In this example we have 15 crystals with the wurtzite structure and want to find one whose Debye temperature is 127 K, within 20 K. The Debye temperature is calculated for one candidate at a time, using PET-MAD-S 1.6 in UPET 0.3.1. The table below lists the mean nearest-neighbour distance of all candidates, taken from calculations done earlier.

```
candidate  mean nearest-neighbour distance (Å)
GaP                                      2.358
CdTe                                     2.839
BN                                       1.561
GaN                                      1.945
InN                                      2.159
HgTe                                     2.840
ZnTe                                     2.646
ZnSe                                     2.454
CuO                                      1.929
MgO                                      1.972
HgS                                      2.568
ZnO                                      1.969
LaTe                                     3.114
MgTe                                     2.800
SiGe                                     2.402
```

To choose among the candidates, we rely on earlier results for crystals with the wurtzite structure. In those, a larger mean nearest-neighbour distance has mostly been accompanied by a lower Debye temperature.

We begin with SiGe, whose Debye temperature comes out as 421 K. To bring the value down toward the target, we pick a crystal with a larger mean nearest-neighbour distance, namely ZnTe with 2.646 Å. It yields 225 K. From a linear estimate based on the last two results, the target lies at a mean nearest-neighbour distance of about 2.768 Å. Among those left, MgTe is nearest (2.800 Å) and gives 196 K. Since the result is too high, the next candidate should have a larger mean nearest-neighbour distance. HgTe, at 2.840 Å, gives 137 K. This crystal therefore meets the target of 127 K within the tolerance, and the search stops after four runs.